Share of W replaced by Mo required for a given bulk modulus of WO3 (P6/mmm)

Calculations with SevenNet-l3i5 in SevenNet 0.13.0 determine which share of W replaced by Mo brings the bulk modulus of WO3 (P6/mmm) to 145 GPa, within 2 GPa. Only the settings 0, 33.3, 66.7 and 100 % are accessible to the calculations.

The first run, at 66.7 %, gives 149 GPa. Too high. A second run at 100 % is needed to see which way the value moves. It gives 139 GPa. No available setting meets the target. The neighbouring settings 66.7 % and 100 % give results on either side of 145 GPa, both outside the tolerance. Closest is 66.7 %, with 149 GPa. Linear interpolation between the two places the target at about 80 %.